# An elastic constant C33 to order: picking from crystals that contain silver

Which of 10 crystals that contain silver has an elastic constant C33 of 162.11 GPa, within 5.00 GPa? To find out, the elastic constant C33 is calculated with HSE06 in the unnamed plane-wave code, one candidate at a time. From earlier calculations, the volume per atom of each candidate is already known:

| candidate | structure | volume per atom (Å³) |
|---|---|---|
| CuAg | WC type | 15.11 |
| ScAgO2 | R-3m | 13.85 |
| La2CuAg | P4/mmm | 26.65 |
| LaAgO2 | R-3m | 19.43 |
| Ca2GaAgSe4 | I-42m | 30.30 |
| TiAlAg2 | P4/mmm | 16.81 |
| CdCuAgSiS4 | I-4 | 20.87 |
| SrCuAgGe2 | I-4m2 | 20.30 |
| InAgSe2 | R-3m | 22.69 |
| Ga2CuAgSe4 | I-4 | 23.62 |

Among crystals that contain silver, a larger volume per atom has mostly gone with a lower elastic constant C33 in earlier results, and the search uses this to pick candidates.

First up is CdCuAgSiS4, which gives 80.44 GPa. Since the result is too low, the search turns to TiAlAg2, whose volume per atom is smaller at 16.81 Å³. Its result is 111.31 GPa. That is too low, so the next candidate should have a smaller volume per atom: ScAgO2, at 13.85 Å³. It gives 347.79 GPa. A straight-line estimate from the last two runs calls for a volume per atom of around 16.17 Å³. Next comes CuAg, the nearest remaining candidate at 15.11 Å³, which gives 161.11 GPa. This crystal meets the target, and the search stops here.